We have 12 crystals of space group I4/mmm. We want one with a Young's modulus of 160.3 GPa, give or take 10.0 GPa. Each candidate is calculated separately with PBEsol in VASP.

For each candidate, the mean nearest-neighbour distance has been calculated before. These values are collected below.

\begin{tabular}{lr}
\hline
candidate & mean nearest-neighbour distance (Å) \\
\hline
Ba & 4.224 \\
Ti3C2N & 2.122 \\
TlPd3 & 2.796 \\
Hf2N2O & 2.012 \\
K3BrCl2 & 3.130 \\
SrPd2P2 & 2.521 \\
Ti3Ru2 & 2.624 \\
BaBe2As2 & 2.528 \\
Ta2Mo & 2.755 \\
CaNi2As2 & 2.493 \\
Ta3Pd2 & 2.731 \\
Ti2Ta3 & 2.801 \\
\hline
\end{tabular}

Earlier results for crystals of space group I4/mmm show a trend. Those with a larger mean nearest-neighbour distance mostly have a lower Young's modulus. We use this to guide our choice.

Let us begin with Ta3Pd2. Its Young's modulus is 182.4 GPa.

The value lies above the target. The next candidate should have a larger mean nearest-neighbour distance. Ti2Ta3 has 2.801 Å, and it gives 83.4 GPa.

The result is below what we want. We turn to Ta2Mo, which has a smaller mean nearest-neighbour distance of 2.755 Å. Its calculation gives 165.5 GPa.

Here we have found the crystal we were looking for. No more candidates need checking.